Comparing crystals that contain fluorine against a target minimum direct gap

The aim is to find, among 10 crystals that contain fluorine, a crystal with a minimum direct gap of 3.556 eV within 0.200 eV. Candidates are calculated one after another with LDA in ABINIT 10.8.3. For each candidate, the mean nearest-neighbour distance is already available from earlier calculations.

| candidate | mean nearest-neighbour distance (Å) |
|---|---|
| KHF2 (I4/mcm) | 1.51 |
| TiOF2 (P4/mmm) | 1.87 |
| CaPbF6 (Fm-3m) | 2.07 |
| LiF (rock salt) | 1.95 |
| CsBr2F (P4/mmm) | 2.50 |
| CaSiF6 (Fm-3m) | 1.74 |
| CdF2 (fluorite) | 2.29 |
| PbIF (P4/nmm) | 2.77 |
| SrF2 (fluorite) | 2.45 |
| BaIF (P4/nmm) | 2.93 |

For crystals that contain fluorine, earlier results suggest that the mean nearest-neighbour distance and the minimum direct gap tend to move in opposite directions. Candidates with a larger mean nearest-neighbour distance are therefore expected to have a smaller minimum direct gap.

The first candidate is SrF2, and its minimum direct gap comes out as 7.087 eV. This is too high, so a crystal with a larger mean nearest-neighbour distance is tried next: BaIF, whose mean nearest-neighbour distance is 2.93 Å. It gives 3.663 eV. The result is close enough to 3.556 eV, so this crystal is the one the search was looking for.